The target is a band gap of 5.12 eV for ScPO4 (I-4), within 0.01 eV. The corresponding biaxial strain in the (001) plane is located by a sequence of PBE calculations in GPAW. Within the present scheme, calculations are possible exclusively at 0, +0.8, +1.6 and +2.4 %.

A first calculation at +1.6 % gives 5.04 eV. The value falls short of the target. Since one run does not indicate the direction of change, a second calculation is made at 0 %. It gives 5.14 eV.

As the runs at 0 % and +1.6 % lie on either side of the target, the setting +0.8 % between them is tried next and gives 5.09 eV. The search ends without a suitable setting. Although 5.12 eV lies between the results for the adjacent settings 0 % and +0.8 %, both fall outside the tolerance. The nearer result is that for 0 %, 5.14 eV, and a straight line between the two reaches the target at about +0.32 %.